Can one of 11 crystals of three elements reach an effective electron mass of 0.724 mₑ? A match within 0.020 mₑ counts. We test candidates one after another with SCAN, run in VASP.

For each candidate, the minimum direct gap comes from earlier calculations. They are listed here.

```
candidate,structure,minimum direct gap (eV)
KSnAs,P6_3mc,0.585
YInN2,R-3m,2.298
ScAlN2,P4/mmm,1.121
In5BN6,P31m,0.376
Ga2CdS4,I-4,2.685
AlIn5P6,P-4m2,1.326
Al3GaSb4,P-4m2,1.037
ScInN2,R-3m,2.973
AlBN2,R3m,4.587
Ca3SnSe4,Pmmm,1.567
ZrPtGe,half-Heusler,2.000
```

The choice follows a trend seen in earlier results for crystals of three elements. In these crystals, the effective electron mass mostly rises with the minimum direct gap. A larger minimum direct gap usually means a larger effective electron mass.

The first candidate is KSnAs. Its effective electron mass comes out at 0.102 mₑ.

The result is below the target. We turn to a crystal with a larger minimum direct gap: ScInN2, at 2.973 eV. Its result is 0.723 mₑ.

The result is within the tolerance of the target value. This crystal is the answer.